## Solution: choosing the thickness of a hydrogen-capped film with (10-11) faces that gives Si (P6_3/mmc) its wanted electron affinity

For Si (P6_3/mmc), find the thickness of a hydrogen-capped film with (10-11) faces at which the electron affinity comes to 3.556 eV within 0.020 eV. Each run is a calculation with HSE06 in VASP. At settings other than 4.4, 7.3, 10.3 and 13.2 Å, no runs are possible.

The first run, at 7.3 Å, gives 3.423 eV. One run cannot tell which way raises the value, so the next is at 10.3 Å. It gives 3.520 eV.

Not far enough yet, so the search continues past the last setting to 13.2 Å, with 3.567 eV. Here the result meets the target of 3.556 eV within the tolerance, and the search is finished.

Listed below, in order of execution, are the runs described so far.

| thickness (Å) | electron affinity (eV) |
|---|---|
| 7.3 | 3.423 |
| 10.3 | 3.520 |
| 13.2 | 3.567 |